## Finding the pressure that gives Be (hcp) a target mean nearest-neighbour distance

The question is at which pressure the mean nearest-neighbour distance of Be (hcp) reaches 2.1825 Å, within 0.0020 Å. I answered it with PBE+D3 calculations in VASP 6.6.1. I can only run the calculations at 0, 2.5, 5 and 10 GPa, so the answer has to come from one of those settings.

First I tried 5 GPa. That gives 2.1574 Å. The result so far is too low, and pressure usually brings the atoms closer together. That points to 2.5 GPa, and the run there gave 2.1698 Å.

Fitting a straight line to the last two points puts the target near -0.1 GPa, so I ran the closest available setting, 0 GPa, and got 2.1832 Å. That falls inside the tolerance, and the search took three runs in total.

If it helps, all the runs mentioned above are collected below, oldest first.

```
pressure (GPa)  mean nearest-neighbour distance (Å)
5                                            2.1574
2.5                                          2.1698
0                                            2.1832
```